The question is which of 13 crystals of space group I-4m2 has a maximum zone-centre phonon frequency without LO shift of 203.5 cm⁻¹, within 20.0 cm⁻¹. The maximum zone-centre phonon frequency without LO shift is calculated for one candidate at a time with PBE in CP2K 2026.2.

For each candidate, the table below gives the bulk modulus obtained in previous calculations.

| candidate | bulk modulus (GPa) |
|---|---|
| Cd3Se2S | 48 |
| PdPtSi | 182 |
| SnSiO4 | 160 |
| YTaSi2O8 | 200 |
| In3Sb2P | 43 |
| Al3SbAs2 | 59 |
| In3SbP2 | 50 |
| Al3AsP2 | 76 |
| Si2Ge | 79 |
| TiSi2C3 | 191 |
| Si2Sn | 64 |
| NiPtSi | 187 |
| ZrHfSe4 | 42 |

Within crystals of space group I-4m2, those with a higher bulk modulus have in earlier results mostly shown a higher maximum zone-centre phonon frequency without LO shift. The next candidate is chosen with this in mind.

1. For In3Sb2P, the first candidate, the calculation gives 263.3 cm⁻¹.
2. The value lies above the target. Choosing a lower bulk modulus, the next candidate is ZrHfSe4 at 42 GPa, giving 198.7 cm⁻¹.

This crystal is therefore the one sought, and the search ends.